For ScRu (CsCl type), the biaxial strain in the (001) plane is sought at which the volume per atom equals 16.298 Å³ to within 0.020 Å³. Each run uses PET-MAD-S 1.6 in UPET. Calculations are available only at -1, -0.5, 0, +0.5 and +1 %.

The search begins at -0.5 %, with a result of 16.212 Å³.
The value so far is too low. Since stretching a crystal usually gives it more volume, the next setting is 0 %, which gives 16.312 Å³.
The result lies within the tolerance, so the search stops here.
Interpolating between the runs gives about -0.070 % for exactly 16.298 Å³.